Calculations with PBEsol in SIESTA 5.4.2 were used to establish at which pressure the lattice parameter a of SrBi2O6 (P-31m) comes to 5.6168 Å, with a tolerance of 0.0030 Å. The runs are restricted to the settings 0, 2.5, 5 and 7.5 GPa.

Starting at 0 GPa gave 5.6569 Å. As the result is too high and pressure usually shortens the lattice parameters, the search was moved accordingly. With 2.5 GPa, 5.6341 Å was obtained. A straight line through the last two runs reaches the target at about 4.4 GPa. The nearest available setting, 5 GPa, gave 5.6171 Å. This is within the tolerance of the target, and the search was ended after three runs.